This search goes through 13 crystals of space group Pm, calculating one minimum optical phonon frequency at a time with MACE-MPA-0 in MACE, until one comes within 2 cm⁻¹ of 35 cm⁻¹.

From earlier calculations, the candidates have the following values of bulk modulus.

| candidate | bulk modulus (GPa) |
|---|---|
| Ti2Nb2CN | 216.13 |
| NiIrSiGe | 170.45 |
| Rb2Y2S3O | 38.83 |
| InCu3Ag2Sn2 | 60.15 |
| SiGeSn2 | 51.87 |
| Zn3CdTe2Se2 | 44.75 |
| Co2Pt2SiGe3 | 155.64 |
| PtIrRu2Si4 | 192.03 |
| Ta4CoNi3Si4 | 246.97 |
| SiGePb2O8 | 153.57 |
| NaLiSc2Hf4O12 | 150.60 |
| Ni3Au3Sn2 | 117.99 |
| Hf3Nb2Cr3N8 | 224.91 |

For crystals of space group Pm, a higher bulk modulus has mostly gone together with a higher minimum optical phonon frequency in earlier results, and this helps us decide which candidate to try.

1. The search starts with Co2Pt2SiGe3, which gives 65 cm⁻¹.
2. Too high. The next choice is SiGeSn2, with a lower bulk modulus of 51.87 GPa, and it yields 35 cm⁻¹.

After two runs, we have found a match: SiGeSn2, with 35 cm⁻¹.